The task is to find a crystal with a density of 4.88 g/cm³ among 10 crystals that contain tin. A result within 0.20 g/cm³ counts. We run SevenNet-0 in SevenNet 0.13.0, one candidate at a time. The mean atomic mass needs no new calculation. Here are the known values for all candidates.

| candidate | structure | mean atomic mass (u) |
|---|---|---|
| Cu2SnS3 | Cc | 57 |
| SnPb2O6 | C2/m | 70 |
| Ni3Sn | Cu3Au type | 74 |
| NaLaSn2O6 | P4/mmm | 50 |
| SiGeSn2O8 | C2/m | 39 |
| SiSnPbC | Cm | 92 |
| KScHfSnO6 | Pm | 48 |
| Si7Ge3Sn2 | P3m1 | 54 |
| TiSi2SnO8 | Pmmn | 29 |
| CoNi2Sn6 | I4/mmm | 99 |

For crystals that contain tin, past results show a trend. When the mean atomic mass is higher, the density is mostly higher as well. We let this guide the search.

We start with SiGeSn2O8. The result is 6.04 g/cm³.

Above the target, so the next candidate should have a lower mean atomic mass. TiSi2SnO8, at 29 u, gives 4.95 g/cm³.

That does it. TiSi2SnO8 gives 4.95 g/cm³ and meets the target of 4.88 g/cm³, after two runs.